# Locating the strain along [110] under uniaxial stress at which Co4Ni5Mo3 (P4/mmm) reaches the wanted mean nearest-neighbour distance

We look for the strain along [110] under uniaxial stress that gives Co4Ni5Mo3 (P4/mmm) a mean nearest-neighbour distance of 2.5141 Å, to within 0.0020 Å, using PET-OMat-S in UPET. The only settings we can calculate are -2.25, -1.5, -0.75 and 0 %.

The run at 0 % gives 2.5275 Å. The current value is too high. Because stretching a crystal usually moves its atoms apart, the search continues with −1.5 % and gets 2.4970 Å. Drawing a straight line through the last two points puts the target near −0.66 %. At −0.75 %, the nearest option, we obtain 2.5151 Å. This meets the target of 2.5141 Å, so no further runs are needed.